Among 13 indium-doped crystals, we look for one with a maximum gap near the Fermi level of 2.8 eV, within 0.1 eV, calculating each candidate separately with PBE in VASP.

Earlier calculations give the distance to the site's neighbours for every candidate, as shown in the table.

| candidate | crystal structure | defect | mean distance to neighbours (Å) |
|---|---|---|---|
| Si3Ge2O10 | C2 | In-doped, cell of 30 atoms | 2.0467 |
| Ba2SnO4 | I4/mmm | In-doped, cell of 35 atoms | 2.1845 |
| CdPb3S4 | R-3m | In-doped, cell of 32 atoms | 2.8493 |
| MgSnAs2 | I-42d | In-doped, cell of 32 atoms | 2.6663 |
| TiSi2O6 | C222 | In-doped, cell of 36 atoms | 2.0300 |
| ZnSnO3 | R-3 | In-doped, cell of 40 atoms | 2.2044 |
| HfTiSi2C4 | P3m1 | In-doped, cell of 32 atoms | 2.2284 |
| Ti2GaCuO6 | R3 | In-doped, cell of 40 atoms | 2.1734 |
| SiGeO4 | Cmmm | In-doped, +1.6% biaxial strain in the (001) plane, cell of 24 atoms | 2.0770 |
| GaN | wurtzite | In-doped, cell of 36 atoms | 2.1327 |
| SiGeN2O | Cm | In-doped, cell of 30 atoms | 2.0691 |
| Si4SnC5 | R3m | In-doped, cell of 40 atoms | 2.1464 |
| CoIrCl6 | – | In-doped, sheet, cell of 32 atoms | 2.5449 |

Earlier results for indium-doped crystals show that those with a larger distance to the site's neighbours mostly have a smaller maximum gap near the Fermi level. This guides the choice of candidates. The search begins with In-doped SiGeO4. Its maximum gap near the Fermi level is 2.5 eV. The value falls short of the target, so the next choice is In-doped TiSi2O6, whose distance to the site's neighbours is smaller at 2.0300 Å. Its result is 3.8 eV. This is too high, so a crystal with a larger distance to the site's neighbours is tried next: In-doped SiGeN2O, whose distance to the site's neighbours is 2.0691 Å. It gives 2.9 eV. This is the crystal that was sought, and no further candidates need to be checked.